Picking a crystal from crystals that contain rhenium by its density

This page records a search among 11 crystals that contain rhenium for a density of 7.2 g/cm³ (tolerance 0.1 g/cm³). Calculations were done one by one with rev-vdW-DF2 in Quantum ESPRESSO 7.5. For each candidate the mean atomic mass is already known and given here.

```
candidate,structure,mean atomic mass (u)
ReWTeS3,P3m1,99.0
Ta3ReS8,P-6m2,82.1
ReMo3Te3S5,P3m1,84.8
ReMoTe2S2,P-6m2,100.2
TiReSe4,P-6m2,91.7
ReWSe4,P-6m2,114.3
ReSnSe2S2,P3m1,87.8
Re4Te7Se,P3m1,143.1
Re2W2Te7Se,Pm,142.7
ReW2MoSe8,Pmm2,106.8
ReWTe2S2,P-6m2,114.9
```

The choice follows a trend seen earlier among crystals that contain rhenium, where a higher mean atomic mass mostly goes with a higher density.

The first candidate is ReWTeS3, and its density comes out as 8.2 g/cm³. Above the target, so I went to a lower mean atomic mass. Ta3ReS8 (82.1 u) gives 7.2 g/cm³. This crystal is the match, and the search is finished after two runs.